PBEsol calculations with VASP 6.6.1 locate the thickness of a film with (11-20) faces giving ScCu2IN2 (P-6m2) a mean nearest-neighbour distance of 2.0816 Å (tolerance 0.0020 Å). Calculations are available only at 4.8, 6.5, 8.1 and 9.7 Å.

We begin at 6.5 Å and obtain 2.0576 Å. The result lies below the target. To find the direction, we calculate at 9.7 Å and obtain 2.0859 Å. With the target enclosed by 6.5 Å and 9.7 Å, the next run is at 8.1 Å. The result is 2.0804 Å. The result lies within tolerance, so the search stops after three runs.